Screening crystals that contain selenium for a target maximum zone-centre phonon frequency without LO shift

For 13 crystals that contain selenium, the aim is to find one with a maximum zone-centre phonon frequency without LO shift of 321.38 cm⁻¹ (tolerance 10.00 cm⁻¹). The maximum zone-centre phonon frequency without LO shift was obtained one candidate at a time, using r2SCAN in VASP 6.6.1.

For each candidate, mean nearest-neighbour distance is already known from earlier calculations and is listed here:

```
candidate      structure  mean nearest-neighbour distance (Å)
AlAgSeS              R3m                                2.317
TiCdCu2Se4         I-42m                                2.449
Mg3Be2Se4S         I-4m2                                2.389
CsAuSe              Cmcm                                2.843
Mg5Se4S             Immm                                2.680
LaSe           rock salt                                3.051
Cd2HgSeS2           P3m1                                2.575
ZnSe         zinc blende                                2.453
HgCdSe2               Cm                                2.664
CsSeN               Amm2                                2.178
InCdAgSiSe4          I-4                                2.636
Ba5Se4S             Immm                                3.281
CdHg3Se4           P-43m                                2.669
```

For crystals that contain selenium, earlier results show that a larger mean nearest-neighbour distance mostly goes with a lower maximum zone-centre phonon frequency without LO shift. This was used to guide the choice. Starting with AlAgSeS, a value of 547.80 cm⁻¹ is found. Too high a value is obtained, so the search moves to a larger mean nearest-neighbour distance. InCdAgSiSe4, at 2.636 Å, gives 217.19 cm⁻¹. The linear estimate based on the last two points gives a mean nearest-neighbour distance of about 2.535 Å. Among the candidates not yet calculated, Cd2HgSeS2 is closest at 2.575 Å. It gives 282.28 cm⁻¹. Too low a value is obtained, so the search moves to a smaller mean nearest-neighbour distance. ZnSe, at 2.453 Å, gives 204.02 cm⁻¹. For ZnSe, the result went the wrong way despite its mean nearest-neighbour distance. Other factors besides mean nearest-neighbour distance clearly play a part, so further candidates are calculated. As the result is below the target, Mg3Be2Se4S was chosen next for its smaller mean nearest-neighbour distance (2.389 Å). This gives 526.71 cm⁻¹. This is too high, so a crystal with a larger mean nearest-neighbour distance is taken next: TiCdCu2Se4, with a mean nearest-neighbour distance of 2.449 Å. It gives 325.61 cm⁻¹. This crystal is thus the one that was sought, found after six runs.